I sought, among 9 crystals of space group Imm2 that contain carbon, a crystal with a maximum zone-centre phonon frequency without LO shift of 745.6 cm⁻¹ within 8.0 cm⁻¹. The maximum zone-centre phonon frequency without LO shift was computed with PBEsol in VASP, one candidate at a time.

From earlier calculations, the mean nearest-neighbour distance of each candidate is already known. I list these values in the following table.

```
candidate  mean nearest-neighbour distance (Å)
Si4SnC5                                 1.9054
Hf4NbC3N2                               2.2429
SnPb2C3                                 2.2114
Si2C                                    1.9760
TaMoC2                                  2.1857
Si9C                                    2.1741
Ta2SeC                                  2.3561
TaNbC2                                  2.2564
Si4GeC                                  2.1692
```

Earlier results for crystals of space group Imm2 that contain carbon show that those with a larger mean nearest-neighbour distance mostly have a lower maximum zone-centre phonon frequency without LO shift. I use this to guide the choice of the next candidate.

1. The first candidate is Si4SnC5, with a maximum zone-centre phonon frequency without LO shift of 863.3 cm⁻¹.
2. The result is above the target. Moving to a larger mean nearest-neighbour distance, I took Si2C, at 1.9760 Å, which gives 747.3 cm⁻¹.

This crystal is the one sought, and two runs were enough to find it.